Tuning the surface energy of NiB (Cmcm) by thickness of a film with (001) faces

The question is at what thickness of a film with (001) faces the surface energy of NiB (Cmcm) reaches 2.721 J/m², to within 0.006 J/m². It is answered by calculations with MACE-MPA-0 in MACE 0.3.16. The set-up allows 5.9, 7.4, 8.9 and 10.4 Å only, so any answer has to come from one of these.

Starting at 7.4 Å, the result is 2.815 J/m².

That is too high, and one run does not show which way to go, so a second run is made at 5.9 Å. It gives 2.721 J/m². This meets the target of 2.721 J/m² to within the tolerance, and the search ends.